Out of 12 crystals that contain aluminium we seek one whose band gap is 0.50 eV to within 0.09 eV, computing the band gap for one candidate at a time with optB88-vdW in SIESTA. All calculations start from structures that were relaxed earlier with PBEsol. The mean atomic mass of each candidate is already known and is listed below.

<table>
<tr><th>candidate</th><th>mean atomic mass (u)</th></tr>
<tr><td>Al2CoNi3 (P4mm)</td><td>48.16</td></tr>
<tr><td>La2YAl3O9 (Cmmm)</td><td>39.44</td></tr>
<tr><td>AlNi3 (Cu3Au type)</td><td>50.77</td></tr>
<tr><td>AlP (zinc blende)</td><td>28.98</td></tr>
<tr><td>Al5GaSb2As4 (P3m1)</td><td>62.32</td></tr>
<tr><td>AlAgO2 (R-3m)</td><td>41.71</td></tr>
<tr><td>Al4CoNiPd2 (I4mm)</td><td>54.80</td></tr>
<tr><td>AlGaIn2O6 (R3)</td><td>42.23</td></tr>
<tr><td>AlInAs2 (P3m1)</td><td>72.91</td></tr>
<tr><td>NbAl3 (I4/mmm)</td><td>43.46</td></tr>
<tr><td>Sc3AlN4 (Pmmm)</td><td>27.23</td></tr>
<tr><td>AlIn2Sb2N (P3m1)</td><td>85.69</td></tr>
</table>

In earlier results for crystals that contain aluminium, those with a higher mean atomic mass mostly had a smaller band gap. This trend is used to decide which candidate to try next. We start with La2YAl3O9. Its band gap comes out as 3.31 eV. Because the last result exceeds the target, AlIn2Sb2N is taken next for its higher mean atomic mass of 85.69 u. Its result is 0.00 eV. The straight line through the two latest results reaches the target at a mean atomic mass near 78.70 u, so AlInAs2, at 72.91 u the nearest remaining choice, is calculated next. It gives 0.54 eV. The deviation is within the tolerance. The crystal sought has therefore been found after three runs.